# A target ionisation energy and where to find it among films that contain nitrogen

The task is to find, among 10 films that contain nitrogen, one with an ionisation energy of 6.661 eV (within 0.070 eV). Candidates are calculated one by one using PBE in CP2K.

We have the band gap for all candidates from earlier calculations. They are listed here.

```
candidate       crystal structure                     film  band gap (eV)
YN(001)                 rock salt                   14.7 Å            0.2
ScAlGaN3(010)                Imm2                    6.6 Å            1.9
AlBN2(11-20)                 P3m1                    7.1 Å            2.5
AlGa2P2N(010)                  Cm                    7.3 Å            1.7
BN(11-20)                wurtzite                   10.2 Å            4.0
YScInN3(010)                 Imm2                    7.1 Å            1.2
Sc2GaN3(010)                 Immm                    6.7 Å            1.0
GaIn2N3(110)                    –  11 Å, Ga at the surface            0.4
Sc3AlInN5(010)               Imm2                    9.0 Å            1.2
AlGaB2N4(010)                   –  10 Å, Ga at the surface            1.6
```

Among films that contain nitrogen, a larger band gap has mostly gone with a higher ionisation energy in earlier results. That guides the choice here.

The search opens with Sc2GaN3(010), whose ionisation energy is 4.130 eV.

That is below the target. A crystal with a larger band gap should help, so BN(11-20) (4.0 eV) is next, giving 6.695 eV.

That fits the target of 6.661 eV. The crystal is found after two runs.